Sought: the strain along [1-100] under uniaxial stress at which the transverse strain of Cs2TiF6 (P-3m1) reaches 0.43 %, within 0.08 %. This is answered by calculations with r2SCAN in VASP 6.6.1. The available settings are limited to -2.4, -1.2, +1.2 and +2.4 %.

The search begins at +1.2 %, which gives −0.41 %.

So far the result is too low. It is known that a crystal that is stretched in one direction usually shrinks across it. The next setting was therefore −1.2 %, which gave 0.43 %. With this, the target of 0.43 % is matched within the tolerance. The search ends here.